This search looks for the biaxial strain in the (001) plane at which the volume per atom of CoNi2Si2Ge (Pm) equals 11.88 Å³ within 0.02 Å³. Each run is a PBEsol calculation in VASP. The available settings are -1.5, 0, +1.5 and +3 %. I cannot run the calculation at any other value.

I start at 0 %, which gives 11.67 Å³. The value so far is too low. Since stretching a crystal usually gives it more volume, I moved to +1.5 %, which gave 11.77 Å³. From the last two runs, a linear estimate gives roughly +3.2 %. I use +3 %, as close as the settings allow, and get 11.89 Å³. With that, the target is met and no further runs are needed.